The task is to find the isotropic strain at which BN (zinc blende) has a pressure of −12 GPa, to within 2 GPa, using calculations with LDA in the unnamed plane-wave code. Only -3, -2.5, -2, -1.5, -1, +0.5, +1, +1.5, +2, +2.5 and +3 % are available as settings for the runs, and any answer must be chosen from among them.

As a starting point we take +3 %, and the result is −30 GPa. Our current result is too low, and we know that compressing the lattice raises the pressure. This tells us which side of the range to search, and the next run, with +2 %, gives −21 GPa. Fitting a straight line through the last two runs, we expect the target at about +1.00 %, so the next run is at +1 %, the nearest possible setting. It gives −11 GPa. This result is within the tolerance, which completes the search.